Calculations with PBE, run in VASP 6.6.1, are used to locate the shear strain between [100] and [001] at which the mean nearest-neighbour distance of CdPb2As2 (Cmc2_1) comes to 2.857 Å, with a tolerance of 0.001 Å. Calculations are available at 0, +1.5, +3 and +4.5 % and at no other settings.

A first calculation is made at 0 % and returns 2.862 Å. Too high a value from the first run, made at the end of the available range, leaves only one direction open. The next run therefore uses +1.5 % and gives 2.860 Å. Still short of the target after a step in the correct direction, the search continues at +3 %, which gives 2.857 Å. Since this falls within the tolerance, the search is complete.